The aim is to find the thickness of a film with (10-10) faces that brings the density of states near the Fermi level of AlW2N (P6_3/mmc) to 0.71 states/eV per atom, within 0.01 states/eV per atom. We answer this with r2SCAN in the unnamed plane-wave code. All calculations use structures that we first relax with PBE. The available settings are limited to 4.9, 7.4, 9.8 and 12.3 Å.

We start at 12.3 Å and obtain 0.49 states/eV per atom.

Because the first run already sits at the end of the available range and its result is too low, the search continues on the one remaining side with 9.8 Å, which yields 0.50 states/eV per atom.

Since the previous step falls short, we proceed in the same direction to 7.4 Å, which yields 0.56 states/eV per atom.

A further step in the same direction, to 4.9 Å, gives 0.71 states/eV per atom.

This lies within the tolerance of the target, and the search ends here.